The task is to find the strain along [111] under uniaxial stress giving Mo (bcc) a density of 10.456 g/cm³, to within 0.006 g/cm³. Runs are done with PBEsol in GPAW 26.7.0. The available settings are limited to -1.2, 0, +1.2 and +2.4 %.

The first result, at +2.4 %, is 10.332 g/cm³. So far the result is too low, and stretching a crystal usually lowers its density. The search therefore moves to 0 %, giving 10.412 g/cm³. The last two runs, joined by a straight line, point to about -1.3 %. The nearest setting available is -1.2 %, which gives 10.459 g/cm³. That lies within tolerance of the target of 10.456 g/cm³. The search ends after three runs.